I searched for the share of La replaced by Y that gave LaSe (rock salt) an entropy at 298 K of 39.54 J/(K·mol of atoms) within 0.09 J/(K·mol of atoms), calculating each setting with PBEsol in VASP 6.6.1. Only the settings 0, 25, 50, 75 and 100 % were available for runs, so I could not check anything in between.

The starting point was 75 %, and the run there gave 38.59 J/(K·mol of atoms).

The result fell short of the target, and I did not yet know which way to go, so I ran 50 % next to find out. It gave 39.24 J/(K·mol of atoms).

Right direction, not far enough. The next run, further along at 25 %, gave 39.59 J/(K·mol of atoms).

That was within the tolerance of the target, so the search stopped there.